At what share of Cd replaced by Zn does the longitudinal speed of sound of CdO (rock salt) reach 5.439 km/s, to within 0.080 km/s? We answer this with calculations using MACE-MPA-0 in MACE 0.3.16. In this exercise the calculations can be carried out only at the settings 0, 25, 50, 75 and 100 %, so the answer must be chosen from among these values.

A first calculation at 75 % yields 5.700 km/s. The value is above the target. Since one run alone does not show the direction, we try 100 % next and obtain 6.402 km/s.

We went the wrong way, so we now calculate at 50 %, on the opposite side, and get 5.473 km/s. This is within the tolerance of the target, so the search ends here.